Finding the pressure at which Cs2BaPbCl6 (P4/mmm) reaches a target band gap

Which pressure gives Cs2BaPbCl6 (P4/mmm) a band gap of 2.340 eV? We accept results within 0.030 eV. The calculations use PySCF with PBE. We can only run the calculation at 0, 2, 4 and 6 GPa. No other settings are available.

Our first calculation is at 0 GPa. It yields 2.740 eV. The first run already sat at an end of the range and came out too high. So the search can only move in one direction. We try 2 GPa next. It gives 2.545 eV. Fit a straight line to the last two points. It predicts the target at about 4.1 GPa. So we try 4 GPa, which gives 2.352 eV. This meets the target. The search is over after three runs.